My aim was a crystal with a mean nearest-neighbour distance of 2.4071 Å, within 0.0100 Å, chosen from 15 crystals that contain cobalt. I calculated each candidate's mean nearest-neighbour distance in turn with LDA in Quantum ESPRESSO.

The table gives the mean atomic mass of each candidate, which I knew beforehand:

```
candidate,structure,mean atomic mass (u)
CoSe,P4/nmm,68.95
AlCoW,P3_112,89.92
FeCoNi,Imm2,57.82
CoPtSi,P6_3/mmc,94.03
TiMnCo2,Heusler,55.17
ZrCo6Si5Ge,P6mm,50.61
CoNi7,Fm-3m,58.72
Zr12MnCoTe4,P-62m,95.50
MnCo2Si,Heusler,50.22
In2CoNi,P4/mmm,86.82
HfCoSi,half-Heusler,88.50
MnCoSi,Pnma,47.32
CoO,rock salt,37.47
ScCoSi,Pnma,43.99
CoNiRu2Si8,P2/m,45.37
```

Earlier results offer a useful hint for crystals that contain cobalt. Those with a higher mean atomic mass mostly also have a larger mean nearest-neighbour distance, so I chose with that in mind.

1. I started with CoNi7, which gives 2.4209 Å.
2. Since the value is too high, I chose FeCoNi, with a mean atomic mass of 57.82 u, which is lower. The result is 2.4056 Å.

With this, the search is over: this crystal is the one I was after.